Search over biaxial strain in the (001) plane for a target minimum direct gap of Ta3NbO10 (Amm2)

Using GPAW 26.7.0 with HSE06@PBE, I looked for the biaxial strain in the (001) plane at which the minimum direct gap of Ta3NbO10 (Amm2) came to 4.827 eV, allowing a deviation of 0.020 eV. The structures were not relaxed in these runs, as that had already been done with PBEsol. Only the settings -3.6, -2.4, -1.2 and 0 % were available for runs, so I could not check anything in between.

The starting point was 0 %, and the run there gave 4.695 eV. The result from the first run, made at an end setting, was too low. Because no setting existed past that end, the search could only continue in one direction, and -1.2 % gave 4.831 eV.

That was within the tolerance of the target, so the search stopped there. By interpolation between the runs, the value of exactly 4.827 eV corresponded to roughly -1.16 %.